We determine the biaxial strain in the (0001) plane at which Hf3TiAl2C2 (P-3m1) attains a density of 8.88 g/cm³ to within 0.02 g/cm³, using PBEsol in VASP 6.6.1. No setting other than -0.75, 0, +0.75 and +1.5 % can be sampled.

At 0 %, the initial calculation yields 8.78 g/cm³.

The value obtained so far is too low. It is known that stretching a crystal usually lowers its density, so the search moves to -0.75 % and obtains 8.88 g/cm³. No further adjustment is required, as this result meets the tolerance.